## Setting the pressure to reach a wanted basal-plane lattice thermal conductivity at 300 K for Al2SbP (P-4m2)

We want the pressure that brings the basal-plane lattice thermal conductivity at 300 K of Al2SbP (P-4m2) to 34.09 W/(m K), with a tolerance of 0.30 W/(m K). To find it, we run calculations with PBEsol in VASP 6.6.1 at several settings. Only the settings 0, 1, 2 and 4 GPa are open to us, so we work with these.

As a starting point we take 4 GPa, which gives 30.37 W/(m K).
We began at one end of the range and got a value below the target. The search can only continue in one direction now. Trying 1 GPa gives 35.44 W/(m K).
A straight line through the last two runs reaches the target at about 1.8 GPa. The nearest available setting is 2 GPa, and it gives 34.13 W/(m K).
That meets the target: at 2 GPa, the value is 34.13 W/(m K), which is close enough to 34.09 W/(m K). The search took three runs.